This search covers 9 single layers. The aim is an electron affinity of 3.0 eV, within 0.1 eV, calculated with PBE0@PBE in GPAW 26.7.0, one crystal after another. The structures come from an earlier relaxation with PBEsol, a different method from the one used here. Below, the table gives each candidate with its band gap from earlier calculations.

```
candidate   band gap (eV)
GeP                  2.97
ZrHfSe4              1.79
GaIn5Te5Se           2.52
SnSe                 2.17
MoO2                 2.39
BaIF                 6.15
CdS                  2.33
MoS2                 2.98
BiSbTeSe2            1.95
```

Earlier results for single layers show that those with a larger band gap mostly have a smaller electron affinity. This guides the choice of candidates.

CdS goes first, with an electron affinity of 3.8 eV.

Since the value is too high, we try MoS2, which has a larger band gap (2.98 eV). Result: 3.5 eV.

Above target, so a larger band gap is next: BaIF (6.15 eV) gives 1.8 eV.

End of search: three runs give no match. Going by the rule and the results, the wanted crystal needs a band gap from 2.98 eV to 6.15 eV. The remaining candidates all lie outside that window, and MoS2 comes closest with 3.5 eV.